# A crystal of required minimum direct gap, sought among crystals that contain indium

The 10 crystals that contain indium considered here are calculated one at a time with mBJ in VASP, until one gives a minimum direct gap of 1.359 eV within 0.100 eV. The geometries were taken from an earlier relaxation with PBE.

The known mean atomic masses of the candidates are as follows.

| candidate | structure | mean atomic mass (u) |
|---|---|---|
| InPb2BiO6 | Fm-3m | 83.42 |
| In3BN4 | Pm | 51.41 |
| GaInO3 | P6_3/mmc | 46.51 |
| InN | wurtzite | 64.41 |
| GaInAs2 | P-4m2 | 83.60 |
| Al2GaIn2N5 | Cm | 42.34 |
| AlGaInP3 | Cm | 50.74 |
| ScIn3O6 | R3 | 48.54 |
| InAlN2 | P3m1 | 42.45 |
| Ga3InO6 | R3 | 42.00 |

The choice is guided by earlier results for crystals that contain indium, in which a higher mean atomic mass is mostly accompanied by a smaller minimum direct gap. The search begins with InN, which gives 0.702 eV. With the result below the target, In3BN4 follows, having a mean atomic mass of 51.41 u, which is lower. Its result is 0.964 eV. The value lies below the target, so GaInO3, whose mean atomic mass of 46.51 u is lower, is calculated next, giving 3.686 eV. From the last two results, a linear estimate suggests a mean atomic mass of about 50.70 u. The remaining candidate nearest to this is AlGaInP3 (50.74 u), giving 1.911 eV. Outcome: no match found. The results gathered, taken together with the rule that steered the search, place the mean atomic mass of the wanted crystal between 50.74 u and 51.41 u. No remaining candidate has a mean atomic mass in that interval. Closest result: In3BN4, with 0.964 eV.